# Tuning the volume per atom of NaLiBrCl (R3m) by varying the strain along [0001] under uniaxial stress

This section finds the strain along [0001] under uniaxial stress that gives NaLiBrCl (R3m) a volume per atom of 21.849 Å³, within 0.010 Å³. All runs used PBE as implemented in SIESTA. Only -2.25, -1.5, -0.75 and 0 % are available as settings for the runs.

The run at 0 % gives 22.002 Å³. It is known that stretching a crystal usually gives it more volume. The result so far was too high, so the next setting was -0.75 %. This gave 21.924 Å³. A straight line through the last two runs points to about -1.47 %. The run at -1.5 %, the nearest setting, gives 21.847 Å³. This meets the target within the tolerance. The search required three runs.